For CdCu2GeSe4 (I-42m), the question is which thickness of a film with (100) faces gives a mean nearest-neighbour distance of 2.359 Å within 0.002 Å. It is answered with PBEsol calculations, run in VASP. Calculations can be run only at the settings 5.7, 8.6, 11.5 and 14.3 Å, so the answer has to be taken from among these values.

At 14.3 Å, the first run yields 2.372 Å. The search began at the edge of the available settings, where the result came out too high. This leaves one direction open, and the run with 8.6 Å gives 2.346 Å.

The target falls between the values at 8.6 Å and 14.3 Å. A run at 11.5 Å, between the two, gives 2.359 Å. This is within the tolerance of the target, so the search ends after three runs.